# Search over share of Co replaced by Ni for the lattice parameter a of AlCo (CsCl type)

The share of Co replaced by Ni at which AlCo (CsCl type) has a lattice parameter a of 2.8278 Å (tolerance 0.0006 Å) is determined from a series of PBEsol calculations with VASP. Calculations are available only at 0, 6.25, 12.5 and 25 %.

Run 1: 6.25 %, result 2.8258 Å. Too low, and with a single point the direction is undetermined. A second run at 0 % yields 2.8225 Å. A straight line through the last two runs reaches the target at about 10.0 %. The nearest available setting is 12.5 %, which gives 2.8282 Å. The deviation from the target 2.8278 Å is within the tolerance, so the search stops here.